**Screening of crystals that contain lead for a target mean nearest-neighbour distance**

We searched 8 crystals that contain lead for a crystal whose mean nearest-neighbour distance equals 2.5268 Å to within 0.0300 Å, calculating one candidate at a time with PBEsol in Quantum ESPRESSO.

The following table gives the mean atomic mass of each candidate, which was available beforehand.

\begin{tabular}{lrr}
\hline
candidate & structure & mean atomic mass (u) \\
\hline
RhPbBi & Ima2 & 173.03 \\
Ge5Pb & P2\_1 & 95.06 \\
Co3NiSiPb & P3m1 & 78.46 \\
Ta2Pb2O7 & Fd-3m & 80.75 \\
ZnPbO2 & P4/nmm & 76.14 \\
Sr6SnPbO2 & Fm-3m & 88.36 \\
AuHgPbAs2 & Cm & 150.92 \\
ZrSnPb2O6 & Pmm2 & 72.03 \\
\hline
\end{tabular}

The choice was guided by earlier results for crystals that contain lead, in which a higher mean atomic mass mostly went with a larger mean nearest-neighbour distance.

1. For Ta2Pb2O7, the first crystal calculated, the result was 2.0846 Å.
2. The result was too low, so a crystal with a higher mean atomic mass was chosen next: AuHgPbAs2, with a mean atomic mass of 150.92 u. It gave 2.6889 Å.
3. The value was above the target. A crystal with a lower mean atomic mass, Ge5Pb at 95.06 u, was calculated next and yielded 2.5362 Å.

With this result, the crystal that was looked for had been found.